# Finding a crystal with a chosen mean nearest-neighbour distance among crystals with the zinc-blende structure

Which of 9 crystals with the zinc-blende structure had a mean nearest-neighbour distance of 2.5371 Å, within 0.0300 Å? To find out, we calculated the mean nearest-neighbour distance of one candidate at a time, using TM in VASP. We already had the mean atomic mass of all candidates, as shown in the table below.

| candidate | mean atomic mass (u) |
|---|---|
| GaSb | 95.7 |
| InP | 72.9 |
| MnTe | 91.3 |
| LiO | 11.5 |
| MgS | 28.2 |
| AlP | 29.0 |
| MgTe | 76.0 |
| BP | 20.9 |
| CdS | 72.2 |

Our choice was guided by earlier results for crystals with the zinc-blende structure. In those, a higher mean atomic mass had mostly come with a larger mean nearest-neighbour distance. We started with AlP. Its mean nearest-neighbour distance was 2.3605 Å. This was too low, so next we chose a crystal with a higher mean atomic mass: CdS, whose mean atomic mass is 72.2 u. It gave 2.5388 Å. Its result fell within the tolerance of the target, and we ended the search after two runs.